Search over biaxial strain in the (001) plane for a wanted volume per atom of Zr3N2O3 (Cmc2_1)

Runs with r2SCAN in VASP were made to find the biaxial strain in the (001) plane at which Zr3N2O3 (Cmc2_1) had a volume per atom of 14.258 Å³, within 0.020 Å³. The set of settings at which runs could be made was restricted to -2.25, -1.5, -0.75 and 0 %.

The first run, at 0 %, gave 14.390 Å³.

The current value was too high, and stretching a crystal usually gives it more volume. Accordingly, -0.75 % was chosen as the next setting. Its run gave 14.257 Å³. With the result within the tolerance around the target of 14.258 Å³, the search was complete after two runs.